## Finding the biaxial strain in the (110) plane at which YGaN2 (P-4m2) reaches a given longitudinal speed of sound

At which biaxial strain in the (110) plane does YGaN2 (P-4m2) have a longitudinal speed of sound of 5.750 km/s, within 0.004 km/s? The calculations below, done with PBEsol in Quantum ESPRESSO, answer this. The available settings for runs are -0.75, 0, +0.75 and +1.5 %, and no others.

Starting at +0.75 % gives 5.789 km/s.

This is above the target, and the direction is not yet known. A second run at 0 % gives 5.817 km/s.

Drawing a straight line through the last two results puts the target near +1.79 %. I ran the nearest setting, +1.5 %, and got 5.750 km/s.

That is close enough to 5.750 km/s, so no further runs are needed.